## Films that contain tantalum: screening by electron affinity

The aim is to identify, among 12 films that contain tantalum, a crystal with an electron affinity within 0.1 eV of 4.1 eV. The electron affinity is obtained with PBEsol in VASP 6.6.1 for a single candidate at a time.

Previous calculations have established the band gap of all candidates. The values are collected in the table that follows.

| candidate | crystal structure | film | band gap (eV) |
|---|---|---|---|
| MgTaNbO6(100) | P-42_1m | 4.7 Å | 3.1 |
| TaGaO4(110) | I4_1/amd | 6.8 Å | 3.1 |
| ScTaO4(100) | I-4m2 | 7.8 Å | 3.4 |
| Ta3In3Se4O8(001) | – | 8 Å, Se at the surface | 0.3 |
| TaCuO3(11-20) | R-3c | 10.3 Å | 1.2 |
| TaNbO5(100) | Pmn2_1 | 9.6 Å | 2.1 |
| ErTaO4(100) | I-4m2 | 8.0 Å | 0.7 |
| Li2TaNbO6(11-20) | R-3 | 10.3 Å | 3.1 |
| Ta2O5(001) | C2/c | 8.1 Å | 2.9 |
| LiTaO3(100) | Cmcm | 13.2 Å | 3.7 |
| Li4TaAlO6(010) | Amm2 | 15.5 Å | 3.2 |
| TaCuS3(001) | Pnma | 11.7 Å | 0.3 |

For films that contain tantalum, previous results indicate that the electron affinity is mostly smaller where the band gap is larger. The choice of the next candidate is based on this trend.

1. The first calculation concerns Ta2O5(001), and the result is 5.4 eV.
2. Since the value is too high, LiTaO3(100) is calculated next, its band gap (3.7 eV) being larger. The result is 4.1 eV.

This value agrees with the target of 4.1 eV within the tolerance, so this crystal is the one sought.